# Finding the share of Zn replaced by Mg that gives Zn4CoO5 (Immm) a chosen lattice parameter a

To find the share of Zn replaced by Mg for which the lattice parameter a of Zn4CoO5 (Immm) is 2.991 Å (within 0.002 Å), I ran a series of PBE calculations in VASP 6.6.1. Only 0, 25, 50, 75 and 100 % can be used as settings.

At 0 %, the first calculation yields 3.033 Å. First run: an extreme setting, and the value is too high. There is nothing further out in that direction, so the search moves the other way. 25 % gives 3.027 Å.

That moved the result toward the target without reaching it, so the next run was further along, at 50 %. It yields 3.016 Å. The change was in the right direction but too small. Going further, to 100 %, gives 2.991 Å. That is close enough to the target of 2.991 Å, and no further runs were needed.